Target: a minimum direct gap of 0.5 eV within 0.1 eV, among 11 crystals of space group Cm. Each candidate is calculated in turn with mBJ in VASP. All calculations use structures relaxed earlier with r2SCAN.

The table gives the mean atomic mass, already known, for every candidate.

```
candidate    mean atomic mass (u)
NaLiY2Se4                      65
Pb2Sb2Te3S2                   123
In4Te5O                       111
LaY5Al2O12                     41
Y2AlIn3N6                      53
MgZn4CdO6                      41
MgZn7O8                        38
GaAlP2                         40
Cd4Te3Se                      114
Y2GaIn3N6                      56
LuScC3N6                       31
```

The choice is guided by earlier results for crystals of space group Cm: where the mean atomic mass is higher, the minimum direct gap is mostly smaller. Starting with Y2GaIn3N6 gives 2.1 eV. Too high, hence a higher mean atomic mass. In4Te5O, at 111 u, gives 1.4 eV. This is too high, so a crystal with a higher mean atomic mass comes next: Pb2Sb2Te3S2, with 123 u. It gives 0.5 eV. The value falls inside the tolerance, so the search stops with this crystal.